**Which biaxial strain in the (001) plane gives Si4GeSn (Imm2) the wanted minimum direct gap?**

The aim is a minimum direct gap of 0.798 eV for Si4GeSn (Imm2), within 0.006 eV, by changing the biaxial strain in the (001) plane. Each setting was calculated with HSE06@PBE, using GPAW 26.7.0. For the crystal structures, a relaxation with another method, PBEsol, was done first. Since the calculations can only be done at 0, +0.5, +1 and +1.5 %, the question really comes down to which of these settings gets closest.

The first run, at +0.5 %, gives 0.814 eV.

Too high so far. To see which way the value moves, a second run was made at +1 %, with the result 0.785 eV.

Between +0.5 % and +1 % there is no setting left to try, and neither result is within the tolerance of the target. The target, 0.798 eV, lies between them. The nearest result is that of +1 %, 0.785 eV, and a linear interpolation puts the crossing at about +0.78 %.